The task here is to find the strain along [001] under uniaxial stress at which the maximum zone-centre phonon frequency without LO shift of SrC2 (I4/mmm) comes to 1843 cm⁻¹, within 1 cm⁻¹. We answer it by calculation with PBE in VASP. For this question the available settings are 0, +1, +2 and +3 %, and the answer must be drawn from among them.

At 0 %, the starting point, the result is 1857 cm⁻¹. The first run used a setting at one end of the available range, and its value came out too high. Only the settings on one side of it therefore remain, and the next is +1 %, which gives 1849 cm⁻¹. A linear estimate from the last two runs places the target near +1.8 %. We take the nearest available setting, +2 %, and obtain 1843 cm⁻¹. This lies within the tolerance of the target, so the search ends after three runs.